Search over biaxial strain in the (10-10) plane for a prescribed minimum direct gap of AlN (wurtzite)

To identify the biaxial strain in the (10-10) plane giving a minimum direct gap of 4.36 eV (tolerance 0.01 eV) for AlN (wurtzite), we performed PBE+D3(BJ) calculations in CP2K at several settings. Runs are available at -0.5, 0, +0.5 and +1 % and at no other settings.

We began at +0.5 %, which yields 4.32 eV. Since the first value is below the target and its dependence on the setting is not yet known, a second run at 0 % was made. The result is 4.37 eV. This meets the target within the tolerance, and the search is therefore complete. Interpolated between the calculated settings, the exact value 4.36 eV lies at approximately +0.100 %.